For TaInPCl (single layer), the biaxial strain in its plane is varied until the calculated film height equals 5.85 Å within 0.01 Å. All runs use PBE in VASP. Only the following settings can be evaluated: -1.5, 0, +1.5 and +3 %.

At 0 %, the initial run gives 5.93 Å. The value is too high, and one run alone does not indicate the direction of change. A second run at -1.5 % gives 5.97 Å.

Using a linear estimate from the last two runs, the target lies at about +3.0 %. The nearest available setting, +3 %, gives 5.85 Å. The result is close enough to the target, and the search stops after three runs.